Among 11 crystals of two elements, we calculate the maximum lasting d-shell moment of one candidate at a time with PBEsol+DMFT in w2dynamics 1.1.5 on the bands of Quantum ESPRESSO 7.5, looking for one within 0.05 μB of 0.28 μB. The atomic positions and cell shapes come from an earlier relaxation with PBEsol. The calculations assume a paramagnet at 600 K.

The maximum instantaneous d-shell moment of every candidate is known from previous calculations. Here they are:

```json
[
  {"candidate": "Fe5B2 (C2/c)", "max. instantaneous moment of a d shell (μB)": 2.1},
  {"candidate": "Mn3B4 (Immm)", "max. instantaneous moment of a d shell (μB)": 2.2},
  {"candidate": "Mn3Ga4 (Immm)", "max. instantaneous moment of a d shell (μB)": 3.3},
  {"candidate": "AgPd3 (Cmmm)", "max. instantaneous moment of a d shell (μB)": 0.7},
  {"candidate": "TiGa12 (Im-3)", "max. instantaneous moment of a d shell (μB)": 1.7},
  {"candidate": "HfMo2 (cubic Laves)", "max. instantaneous moment of a d shell (μB)": 1.8},
  {"candidate": "Cr5Ni (Cmmm)", "max. instantaneous moment of a d shell (μB)": 2.1},
  {"candidate": "Al3Fe4 (I4/mmm)", "max. instantaneous moment of a d shell (μB)": 2.1},
  {"candidate": "TiPd (Pmma)", "max. instantaneous moment of a d shell (μB)": 1.7},
  {"candidate": "PdSe2 (Pa-3)", "max. instantaneous moment of a d shell (μB)": 0.9},
  {"candidate": "CoCu (Amm2)", "max. instantaneous moment of a d shell (μB)": 1.7}
]
```

Among crystals of two elements, a larger maximum instantaneous d-shell moment has mostly gone together with a larger maximum lasting d-shell moment in earlier results. That helps decide which candidate to try.

Mn3Ga4 goes first, and its maximum lasting d-shell moment comes out at 2.98 μB. That is too high, so the next pick has a smaller maximum instantaneous d-shell moment: PdSe2, at 0.9 μB. It gives 0.08 μB. That falls short of the target, which points to a larger maximum instantaneous d-shell moment. The choice is TiPd, with a maximum instantaneous d-shell moment of 1.7 μB, and it comes out at 0.31 μB. This is the crystal we were looking for.